Target for this search: a band gap of 0.10 eV for KZnSb (P-6m2), within 0.03 eV, set by choosing the biaxial strain in the (0001) plane. The runs are done with PBEsol+D3 in PySCF 2.15.1. Before these calculations, all structures were relaxed with PBEsol. At present, the calculations can be carried out at 0, +1.5, +3 and +4.5 % only.

The first run, at 0 %, gives 0.50 eV.

Starting from an end setting gave a result that is too high. The search therefore proceeds in the one direction left open, to +1.5 %, where the result is 0.34 eV.

Going further in the same direction, the run at +3 % gives 0.17 eV.

The last change moved toward the target without reaching it, and +4.5 %, further on, gives 0.00 eV.

The search ends without a setting that meets the tolerance. Results for the neighbouring settings +3 % and +4.5 % bracket 0.10 eV, yet both miss it. Closest is +3 %, with 0.17 eV, and linear interpolation places the target near +3.6 %.

The table below lists every run described above, in the order in which it was made.

```
strain (%)	band gap (eV)
0	0.50
1.5	0.34
3	0.17
4.5	0.00
```